# Adjustment of the thickness of a film with (110) faces for a chosen density of states near the Fermi level of AlCo (CsCl type)

This section determines the thickness of a film with (110) faces at which AlCo (CsCl type) has a density of states near the Fermi level of 0.624 states/eV per atom, to within 0.040 states/eV per atom, using PBE calculations in VASP. I took the structures from an earlier relaxation with LDA. Only a fixed set of settings could be run, namely 3.9, 5.9, 7.9 and 9.9 Å.

The first run, at 3.9 Å, gave 1.444 states/eV per atom. At the extreme setting used first, the result came out too high. This left settings on one side only, and the following run, at 5.9 Å, gave 0.807 states/eV per atom.

The direction was correct, the distance not. At 7.9 Å, further along, the result was 0.650 states/eV per atom. This falls within the tolerance, and the search was complete.